For KCaNbWO6 (F-43m), we look for the pressure at which the lattice parameter a equals 7.8759 Å within a tolerance of 0.0060 Å. The answer is found by running PET-OMAD-S calculations in UPET at several settings. Because runs are possible only at 0, 2.5, 5, 7.5 and 10 GPa, any setting outside this list lies beyond what the data set can address.

The first run, at 0 GPa, gives 7.9122 Å. The result up to here was too high. Given that pressure usually shortens the lattice parameters, the appropriate next setting was 5 GPa, and it gave 7.8488 Å.

From a straight line through the previous two points, the target should lie at about 2.9 GPa. The run at 2.5 GPa, the closest setting available, returns 7.8798 Å. This meets the target of 7.8759 Å within the tolerance, and the search stopped after three runs in total.